Using PBE in VASP 6.6.1, I look for the pressure at which the volume per atom of Sr3Hf2O7 (I4/mmm) equals 14.02 Å³, within 0.05 Å³. You can choose among 0, 2.5, 5, 7.5 and 10 GPa, since these are the settings at which runs can be done.

At 0 GPa, the first result is 14.95 Å³. The current result is too high. I use the fact that pressure lowers the volume per atom to choose the side, and run 5 GPa. The result is 14.45 Å³. The linear estimate from the last two runs is about 9.3 GPa. I use 10 GPa, the nearest available setting, which gives 14.02 Å³. Close enough: the search finishes here, after three runs in total.